Target: a band gap of 1.835 eV ± 0.030 eV for YAl3Ga2N6 (P3m1). Setting varied: biaxial strain in the (11-20) plane. Method: PBEsol, run in SIESTA 5.4.2. All calculations use structures relaxed earlier with PBE. Runs are possible only at the following settings: 0, +1, +2 and +3 %.

Starting at 0 %, the result is 2.099 eV. An extreme setting was tried first, and its value is too high. The search therefore moves to the remaining side, starting with +2 %, which yields 1.908 eV. A linear estimate from the last two runs gives about +2.8 %. The next run uses the nearest setting, +3 %, and gives 1.736 eV. Neither +2 % nor +3 %, which are neighbours, gives a result within the tolerance of the target, although 1.835 eV lies between their results. The best is +2 % at 1.908 eV. Interpolating linearly gives about +2.4 % for the target.